This search looks for the pressure at which the lattice parameter b of SiH9C3Cl (P2_1/m) comes to 7.326 Å, within 0.020 Å. Each run uses PET-OMat-S+D3(BJ) in UPET. Only the values 0, 0.5, 1 and 1.5 GPa can be sampled in the calculations.

At 0 GPa, the first run gives 7.528 Å. The last value was too high. It is known that pressure usually shortens the lattice parameters. This points to 0.5 GPa as the next setting. The run gave 7.410 Å. A linear estimate from the last two runs puts the target near 0.86 GPa. The closest setting is 1 GPa. It gives 7.318 Å. This is within the tolerance of the target. The search ends here.

Below is the full list of runs, in the order in which they were made.

| pressure (GPa) | b (Å) |
|---|---|
| 0 | 7.528 |
| 0.5 | 7.410 |
| 1 | 7.318 |